### Finding the biaxial strain in the (001) plane at which SbTe4 (P4/mcc) reaches a set mean nearest-neighbour distance

Calculations with PBEsol in VASP determine at which biaxial strain in the (001) plane the mean nearest-neighbour distance of SbTe4 (P4/mcc) reaches 2.9664 Å, to within 0.0020 Å. Only the settings 0, +0.8, +1.6 and +2.4 % can be computed.

At 0 %, the first run yields 2.9705 Å. Starting from an end of the range gave a value that was too high. All remaining settings lie on one side, and +1.6 % is next. The result is 2.9512 Å. The target lies between the results at 0 % and +1.6 %, so the next run is at +0.8 %. It gives 2.9653 Å. This matches the target within the tolerance. The search ends here, after three runs.

The complete list of runs, in the sequence they were carried out, is given here.

```
strain (%),mean nearest-neighbour distance (Å)
0,2.9705
1.6,2.9512
0.8,2.9653
```